Question: at which biaxial strain in the (001) plane does the minimum direct gap of BPO4 (I-4) reach 7.639 eV, within 0.007 eV? Answered by calculations with optB86b-vdW in VASP. All structures were first relaxed with r2SCAN. The admissible settings are 0, +0.5, +1 and +1.5 %, and no others.

The first run is at +0.5 % and gives 7.684 eV.

Since the value is too high and one run cannot show the direction, the next run is at +1.5 %. It gives 7.590 eV.

By a straight line through the last two points, the target lies at about +0.98 %. Next run at +1 %, the nearest possible setting, gives 7.637 eV.

That meets the target of 7.639 eV within the tolerance, so no further run is needed.